To find a crystal among 10 films with (100) faces with an ionisation energy of 5.58 eV (within 0.10 eV), candidates were calculated one after another at the PBEsol level using CP2K. All calculations were carried out on structures that had been relaxed beforehand using HSE06.

The following table collects the band gaps of the candidates, which are known from earlier calculations.

| candidate | crystal structure | film | band gap (eV) |
|---|---|---|---|
| Ba2Cu2O3(100) | C2/m | 6.5 Å | 1.607 |
| CdHg2Se2S(100) | Cmc2_1 | 12.8 Å | 0.771 |
| Cd4HgTe4Se(100) | Imm2 | 9.1 Å | 1.269 |
| TaZn2N3(100) | Cmc2_1 | 14.6 Å | 2.238 |
| HfO2(100) | P2_1/c | 10.0 Å | 3.744 |
| ZnCd4Te4Se(100) | I-4m2 | 6.7 Å | 1.296 |
| Sr3SiO(100) | Pnma | 14.1 Å | 0.267 |
| TeO2(100) | P2_12_12_1 | 10.7 Å | 2.718 |
| SrAlGaSe4(100) | P4/nbm | 3.8 Å | 2.304 |
| Zn2GeSnAs4(100) | I-4 | 14.4 Å | 0.471 |

Since earlier results for films with (100) faces show that a larger band gap mostly goes with a higher ionisation energy, the candidates are chosen with this in mind. We began with TeO2(100), whose ionisation energy comes out as 6.55 eV. Being too high, this led us to a candidate with a smaller band gap, namely SrAlGaSe4(100) (2.304 eV), for which the calculation gives 5.81 eV. On a linear estimate, the target should be met at a band gap near 2.175 eV. TaZn2N3(100), with a band gap of 2.238 eV, is the nearest of the remaining crystals and gives 5.65 eV. This crystal is therefore the one that was looked for, and the search ends after three runs.